For CsPbBr3 (Amm2), the strain along [010] under uniaxial stress is adjusted until the calculated minimum direct gap lies within 0.007 eV of 1.657 eV. All runs use PBEsol in VASP 6.6.1. Only the settings -1.2, 0, +1.2 and +2.4 % can be computed.

Run 1: at 0 %, result 1.644 eV. The value is below the target. To find which way the setting must move, a second run is made at +2.4 %, which gives 1.743 eV. With the target enclosed between the values at 0 % and +2.4 %, the next setting is +1.2 %, which lies between them. It yields 1.677 eV. Between the neighbouring settings 0 % and +1.2 % the result passes 1.657 eV, yet both results lie outside the tolerance. The best available setting is 0 %, giving 1.644 eV. A linear estimate puts the target at roughly +0.5 %.